Screening crystals that contain silicon for a target maximum zone-centre phonon frequency without LO shift

This search aimed to find, among 9 crystals that contain silicon, one whose maximum zone-centre phonon frequency without LO shift came within 4 cm⁻¹ of 405 cm⁻¹. Each candidate was calculated in turn with LDA using VASP 6.6.1.

The table below lists the mean nearest-neighbour distance of the candidates, as obtained in earlier calculations.

| candidate | mean nearest-neighbour distance (Å) |
|---|---|
| SiGe2Sn (P-4m2) | 2.462 |
| SiPbC2 (P3m1) | 1.991 |
| PdPt3Si4 (Pm) | 2.413 |
| SiGe9 (I-4m2) | 2.421 |
| TaSi (P6_3/mmc) | 2.463 |
| OsSi (CsCl type) | 2.539 |
| HfTiSi2 (Pmmm) | 2.661 |
| SiGe (Pmm2) | 2.369 |
| W2MoSi6 (C222) | 2.547 |

Earlier results for crystals that contain silicon showed that those with a larger mean nearest-neighbour distance mostly had a lower maximum zone-centre phonon frequency without LO shift, and this guided the choice of candidates.

For the first candidate, SiGe2Sn, the calculation gave a maximum zone-centre phonon frequency without LO shift of 373 cm⁻¹. This was too low, so a crystal with a smaller mean nearest-neighbour distance was tried next: SiGe9, with a mean nearest-neighbour distance of 2.421 Å. It gave 394 cm⁻¹. From the last two results, a straight line suggested a mean nearest-neighbour distance of about 2.400 Å. Among those left, PdPt3Si4 was nearest at 2.413 Å, and its result was 412 cm⁻¹. The closest value obtained was 412 cm⁻¹, for PdPt3Si4. The results up to that point, read together with the rule used to choose candidates, indicated that the wanted crystal would have a mean nearest-neighbour distance between 2.413 Å and 2.421 Å. Because no remaining candidate had a mean nearest-neighbour distance within that range, the search was concluded after three runs without a match.